This search varies the strain along [1-100] under uniaxial stress for NiO2 (CdI2 type). The target is a band gap of 3.487 eV, give or take 0.005 eV. The calculations use PBEsol0 in the unnamed plane-wave code. All structures come from an earlier relaxation with HSE06+D3. The settings available for runs are -1.6, -0.8, 0, +0.8 and +1.6 %, and no others.

A run at 0 % comes first. It gives 3.470 eV.

The value is below the target. The direction is not yet known, so a second run follows at -0.8 %. It gives 3.488 eV.

This is within the tolerance of the target, 3.487 eV. The search ends here, after two runs.

Interpolated, the point where the value equals 3.487 eV lies near -0.756 %.